Which of 14 crystals that contain copper has a Grüneisen parameter of 2.7, within 0.1? The Grüneisen parameter is calculated with PET-OMAD-S in UPET 0.3.1, one candidate at a time. For each candidate, the bulk modulus is already known from earlier calculations and is given below.

```
candidate              bulk modulus (GPa)
BaCuSF (P4/nmm)                      64.0
Ga2InCu3O6 (C2/m)                   150.7
Cu2As (P4/nmm)                      115.9
AlIn2Cu3O6 (C2/m)                   146.8
Ba2CuIO2 (R-3m)                      40.7
Al2Cu (antifluorite)                 99.0
Ba2CuBrO2 (R-3m)                     43.3
ScCuAs2 (P4/nmm)                     99.2
CuRh (P4/mmm)                       218.9
AlCuRu (half-Heusler)               161.3
Sr2CuO3 (Immm)                      103.3
CuS2 (Pa-3)                          92.1
ScAlCu2 (Heusler)                   107.1
AlCuSe2 (I-42d)                      70.2
```

For crystals that contain copper, earlier results indicate that the bulk modulus and the Grüneisen parameter tend to rise together: a higher bulk modulus mostly means a larger Grüneisen parameter. The choice of candidates follows this.

The first candidate is Ba2CuIO2, and its Grüneisen parameter comes out as 1.2.

The result lies below the target. The next candidate therefore has a higher bulk modulus: AlCuRu, at 161.3 GPa, which gives 2.1.

The last two results, joined by a straight line, point to a bulk modulus of about 241.7 GPa. Running CuRh (218.9 GPa), the nearest remaining, gives 3.2.

Taken together, the results so far and the rule that guided the search place the bulk modulus of the wanted crystal between 161.3 GPa and 218.9 GPa. None of the candidates still untried falls within that interval, so the search ends here after three runs. The closest result was that of CuRh, at 3.2.